**Choosing the biaxial strain in the (0001) plane that gives WS2 (P6_3/mmc) a wanted in-plane stress**

At which biaxial strain in the (0001) plane does the in-plane stress of WS2 (P6_3/mmc) come to -4.493 GPa, within 0.700 GPa? This is answered with calculations in the unnamed code, using PBE+D3(BJ). The available settings are limited to -2, -1, +1 and +2 %.

The search starts at -1 %. The result is -3.139 GPa. At this point the value is too high. The relevant fact is that more stretching needs more tensile stress. This points to -2 % as the next setting. The run gives -6.527 GPa. The search ends without a match. The target -4.493 GPa falls between the results of the neighbouring settings -2 % and -1 %. Neither lies within the tolerance. The best of the two is -1 %, at -3.139 GPa. Interpolating linearly, the target would be reached near -1.4 %.